For ZnSnP2 (I-42d), we look for the biaxial strain in the (110) plane at which the minimum direct gap comes to 1.544 eV within 0.030 eV. All runs use LAK and are done in VASP 6.6.1. We took structures that had already been relaxed with HSE06. Runs can be done at 0, +1, +2 and +3 %, but not at any setting in between or beyond.

We start at 0 % and get 1.773 eV. The first run used the setting at one end of the range, and its value came out too high. That leaves only settings on one side, so the next run uses +1 %. It gives 1.607 eV. We are getting closer but are not there yet. A run further on, at +3 %, gives 1.257 eV. With the target somewhere between the results at +1 % and +3 %, the next choice is +2 %. That gives 1.434 eV. The search ends without a match. The neighbouring settings +1 % and +2 % give results on either side of 1.544 eV, and neither falls within the tolerance. Closest is +1 %, at 1.607 eV. Drawing a straight line between them puts the target at roughly +1.4 %.